Sought: the shear strain between [100] and [001] that gives Pt2Si (I4/mmm) a mean nearest-neighbour distance of 2.449 Å ± 0.002 Å. Method: PBEsol. Program: Quantum ESPRESSO 7.5. Calculations are available only at 0, +1.12, +2.25 and +3.38 %.

The search begins at 0 % with a result of 2.460 Å. Run 1 was placed at a boundary setting and returned a value above the target. All remaining candidates lie on one side of it. The next run, at +2.25 %, returned 2.438 Å. A straight line through the last two results puts the target near +1.1 %. At +1.12 %, the nearest setting available, the value is 2.449 Å. The deviation from the target 2.449 Å is within the tolerance, so the search stops here.